# Finding the biaxial strain in the (100) plane that gives FeHSe2 (Pnnm) the right maximum atomic spin moment

The aim here is to find the biaxial strain in the (100) plane at which the maximum atomic spin moment of FeHSe2 (Pnnm) reaches 0.688 μB, within 0.010 μB. Calculations with PBEsol in GPAW 26.7.0 provide the answer. The structures themselves were not optimized in this step but had already been relaxed with LDA. Runs are available at 0, +1.5, +3 and +4.5 % and at no other settings.

The first run, at 0 %, gives 0.618 μB.

Since the opening run was already at an extreme setting and fell short, the search could only move in one direction from there. It turned next to +1.5 %, which yields 0.689 μB. That falls inside the tolerance, which brings the search to a close.